Screening crystals that contain nitrogen for a chosen value of the band gap

Using r2SCAN0 in VASP, we calculate the band gap of 10 crystals that contain nitrogen one at a time until one comes to 2.2 eV, within 0.1 eV. The crystal structures had been relaxed beforehand with a different method, PBEsol. The table below gives the known mean atomic mass of each candidate.

```
candidate      structure  mean atomic mass (u)
ScInN2              R-3m                    47
Si5GeN8               Pm                    23
PtAsN              P2_13                    95
Sc6Al4GaInN12        P-1                    30
YScN2                R3m                    40
Sc3InN4             Cmmm                    38
InAlN2              P3m1                    42
YScGaN3             Imm2                    41
Y2ScGaN4            P2/m                    44
NaLi2N3O6           Imm2                    15
```

Earlier results for crystals that contain nitrogen show that those with a higher mean atomic mass mostly have a smaller band gap. This guides the choice of the next candidate. For the first candidate, YScGaN3, the calculation gives 3.1 eV. Too high. The next candidate, ScInN2, has a higher mean atomic mass (47 u) and gives 4.2 eV. Contrary to the rule of thumb, ScInN2 takes us further from the target. The mean atomic mass is clearly not the only factor, and the search goes on. To bring the value down, we pick PtAsN, whose mean atomic mass of 95 u is higher. This yields 2.2 eV. That matches 2.2 eV within the tolerance, so this crystal is the one sought, found after three runs.